The aim is to find the shear strain between [110] and [001] at which the mean nearest-neighbour distance of Rb2TaNbO6 (P4/mmm) comes to 2.2018 Å, within 0.0005 Å, using PBE calculations in VASP. The accessible settings are limited to 0, +1.8, +3.6 and +5.4 %, and no intermediate values can be run.

The first run, at +5.4 %, gives 2.1913 Å. Because the opening run used the extreme setting and fell short of the target, the remaining options all lie on one side of it. Next in line is +1.8 %, with a result of 2.1982 Å. From a linear estimate through the last two runs, the target lies near −0.1 %. The run at 0 %, the closest available, gives 2.2018 Å. This meets the target of 2.2018 Å within the tolerance, and no further runs are needed after three runs.